**Which of the crystals that contain antimony has the required minimum optical phonon frequency**

Which of 13 crystals that contain antimony has a minimum optical phonon frequency of 60 cm⁻¹, within 5 cm⁻¹? We calculated the minimum optical phonon frequency for one candidate at a time with PBEsol in SIESTA 5.4.2. For each candidate, the volume per atom from earlier calculations is as follows:

| candidate | volume per atom (Å³) |
|---|---|
| In2SbP (P3m1) | 30.339 |
| NiSb (NiAs type) | 17.115 |
| GeSb2Te2Se2 (R-3m) | 27.076 |
| GaInSbN (R3m) | 21.814 |
| GaInSbAs (R3m) | 29.144 |
| Li2AuSb (F-43m) | 17.491 |
| AlBSb2 (P3m1) | 23.556 |
| TiSb (NiAs type) | 21.658 |
| GaInSbP (Pmm2) | 27.337 |
| AlGa2SbAs2 (P3m1) | 25.333 |
| Ga2In2SbP3 (Amm2) | 25.121 |
| LiZnSb (P6_3mc) | 19.841 |
| TaCd2SbAs4 (Pmm2) | 27.542 |

Earlier results for crystals that contain antimony suggest that the minimum optical phonon frequency is mostly lower where the volume per atom is larger, and the search uses this as a guide. Starting with Ga2In2SbP3, we obtain 26 cm⁻¹. The result is below the target, so we moved to TiSb, whose volume per atom is smaller at 21.658 Å³. It gives 144 cm⁻¹. Linearly, the target should lie at a volume per atom of about 24.123 Å³. The nearest remaining crystal is AlBSb2 (23.556 Å³), which gives 50 cm⁻¹. A straight line through the last two results puts the target at a volume per atom of about 23.354 Å³. Of those left, GaInSbN comes nearest (21.814 Å³), and it gives 56 cm⁻¹. This is the crystal sought, so the search ends here.